**Finding the share of Nb replaced by V that gives NbC (rock salt) a chosen volume per atom**

The volume per atom of NbC (rock salt) should come to 11.038 Å³, within 0.100 Å³. The question is which share of Nb replaced by V achieves this. Runs with PBEsol in Quantum ESPRESSO 7.5 are used to find out. The search is limited to 0, 33.3, 66.7 and 100 %. Runs cannot be made at any other setting.

At 33.3 %, the first calculation gives 10.315 Å³. The result lies below the target. A second setting is needed to see the trend. At 100 %, the value is 8.716 Å³. A straight line through the last two runs reaches the target at about 3 %. The nearest available setting is 0 %. It gives 10.995 Å³. This is within the tolerance. The search ends.